### A wanted minimum optical phonon frequency and where to find it among crystals of three elements

Among 11 crystals of three elements, we look for one whose minimum optical phonon frequency equals 50.3 cm⁻¹ to within 3.0 cm⁻¹. The minimum optical phonon frequency is calculated with PBEsol+D3(BJ) in GPAW, one candidate after another.

The table below gives the mean nearest-neighbour distance of every candidate, taken from earlier calculations.

```
candidate         mean nearest-neighbour distance (Å)
Al2GaAs3 (I-4m2)                               2.4383
GaBP2 (P3m1)                                   2.0675
Zn2TeSe (R3m)                                  2.4583
Al2AsP (P-4m2)                                 2.3820
In2AsP (P-4m2)                                 2.5485
ZnCdSe2 (P3m1)                                 2.4648
Al2AsP (Pmn2_1)                                2.3728
GaIn3N4 (P-43m)                                2.0440
MgHgS2 (P-4m2)                                 2.4486
GaBP2 (R3m)                                    2.0620
Al3AsP2 (P3m1)                                 2.3657
```

Our choice is guided by earlier results for crystals of three elements, in which a larger mean nearest-neighbour distance mostly went along with a lower minimum optical phonon frequency. For the first candidate, Zn2TeSe, the minimum optical phonon frequency comes to 42.8 cm⁻¹. Since the value is too low, the search turns to a smaller mean nearest-neighbour distance, choosing Al2GaAs3 (2.4383 Å). It gives 74.6 cm⁻¹. This is too high, so a crystal with a larger mean nearest-neighbour distance is chosen next: MgHgS2, with a mean nearest-neighbour distance of 2.4486 Å. It gives 48.9 cm⁻¹. The calculation for MgHgS2 gives 48.9 cm⁻¹, which meets the target, so the search ends after three runs.